Setting the minimum direct gap of HgTe (wurtzite) by means of thickness of a film with (10-10) faces

The target is a minimum direct gap of 0.37 eV for HgTe (wurtzite), with a tolerance of 0.04 eV. The setting varied is the thickness of a film with (10-10) faces. Each run uses PBEsol in Quantum ESPRESSO. Calculations are available only at 4, 8, 12 and 16 Å.

At 4 Å, the first run gives 0.95 eV.
The first run used an extreme setting. Its value was too high. Only settings on one side remain. The next run uses 12 Å. It gives 0.35 eV.
This is within the tolerance. The search ends here.